For LiHgB2C2 (P-3m1), find the pressure at which the mean nearest-neighbour distance comes to 1.9008 Å within 0.0010 Å. Each run is a calculation with PBE+D3(BJ) in GPAW. At settings other than 0, 2, 4, 6 and 8 GPa, no runs are possible.

Run one is made at 4 GPa and gives 1.8942 Å. The value so far is too low. Since pressure usually brings the atoms closer together, the next setting is 2 GPa, which gives 1.9003 Å. This is within the tolerance, so the search ends here.